Locating the pressure at which Sn3PbO4 (Cm) reaches the wanted lattice parameter c

This search fixes the pressure for which Sn3PbO4 (Cm) reaches a lattice parameter c of 11.875 Å, give or take 0.020 Å. Calculations: rev-vdW-DF2, VASP. The only settings we can calculate are 0, 0.5, 1 and 2 GPa.

First run at 0 GPa: 12.054 Å. So far the value is too high, and pressure usually shortens the lattice parameters. This points to 1 GPa as the next setting. It gives 11.834 Å. We narrow in between 0 GPa and 1 GPa with a run at 0.5 GPa, which yields 11.931 Å. Neither 0.5 GPa nor 1 GPa gives a result within the tolerance of the target value, although 11.875 Å lies between them and the two settings are neighbours. 1 GPa is closer, at 11.834 Å. Drawing a straight line between the two results, the target falls at about 0.79 GPa.

Here are the runs from this entry, in the order they ran.

| pressure (GPa) | c (Å) |
|---|---|
| 0 | 12.054 |
| 1 | 11.834 |
| 0.5 | 11.931 |